Candidates among crystals of three elements for a set transverse speed of sound

The search covers 13 crystals of three elements. The goal is a transverse speed of sound within 0.1 km/s of 2.1 km/s, computed with MACE-MPA-0 in MACE 0.3.16 for one candidate after another. From earlier calculations, the candidates have the following mean nearest-neighbour distances:

| candidate | structure | mean nearest-neighbour distance (Å) |
|---|---|---|
| YTaO4 | Cmmm | 2.0370 |
| BaMgGa | P4/nmm | 3.1318 |
| B3SbP2 | Imm2 | 2.0292 |
| TiAlRh | P3m1 | 2.6048 |
| Ta4Si3C | Pm-3m | 2.4573 |
| Co4PtGe | P-6m2 | 2.4321 |
| TaVCo6 | Cmme | 2.4682 |
| Cr2WSi6 | C222 | 2.4617 |
| Al2CoRu | I4mm | 2.5183 |
| LaSnPb2 | P4/mmm | 3.4607 |
| Al2Co2Cu | P3m1 | 2.3978 |
| AlIn3O6 | R-3 | 2.0482 |
| ZrZnSi | P-62m | 2.5921 |

Among crystals of three elements, a larger mean nearest-neighbour distance has mostly gone with a lower transverse speed of sound in earlier results, and the search uses this.

1. AlIn3O6 is calculated first and gives 3.2 km/s.
2. The value is too high. Moving to a larger mean nearest-neighbour distance, we take ZrZnSi, whose mean nearest-neighbour distance is 2.5921 Å, and obtain 3.1 km/s.
3. The result lies above the target. A crystal with a larger mean nearest-neighbour distance comes next, BaMgGa (3.1318 Å), and gives 1.8 km/s.
4. Since the value falls short of the target, we pick TiAlRh, with a smaller mean nearest-neighbour distance of 2.6048 Å. Its result is 2.2 km/s.

This crystal is the one that was looked for, so the search ends after four runs.